At what strain along [010] under uniaxial stress does the mean nearest-neighbour distance of HfO2 (Pca2_1) reach 2.054 Å, within 0.001 Å? This is determined by calculations with rev-vdW-DF2 in CP2K. The available settings are limited to -1.6, -0.8, 0, +0.8 and +1.6 %, and no runs can be made at other values.

Starting at 0 %, the result is 2.049 Å. It is known that stretching a crystal usually moves its atoms apart. With the current value too low, this points to +1.6 % as the next setting, which gives 2.059 Å.

A linear estimate through the two latest runs gives about +0.80 %. The run at the nearest setting, +0.8 %, yields 2.054 Å. This is within the tolerance, and the search ends here.